At which thickness of a hydrogen-capped film with (101) faces does the ionisation energy of C (I4/mmm) come to 3.186 eV, within a tolerance of 0.030 eV? To answer this, a series of PBE calculations was run in SIESTA. The geometries were not relaxed anew here, but taken from an earlier relaxation with LDA. Calculations are available only at 4.3, 6.5, 8.6 and 10.8 Å, so the answer can be given only in terms of these settings.

Starting at 4.3 Å, the first run returns 3.747 eV.

With the first run at one end of the range producing a value that was too high, only settings lying on one side were left to examine. Of these, 8.6 Å came next, and the result was 3.183 eV.

With this value inside the tolerance, the search is complete, having taken two runs in total.